Target lattice parameter c of W3Mo5N8 (P3m1): search over pressure

Which pressure gives W3Mo5N8 (P3m1) a lattice parameter c of 22.691 Å, within 0.005 Å? This is determined with PBEsol in Quantum ESPRESSO. The available settings are limited to 0, 2, 4 and 6 GPa.

A first run at 0 GPa yields 22.727 Å. The value so far is too high. Since pressure usually shortens the lattice parameters, the next run uses 2 GPa, which gives 22.694 Å. This meets the target within the tolerance. The search ends after two runs.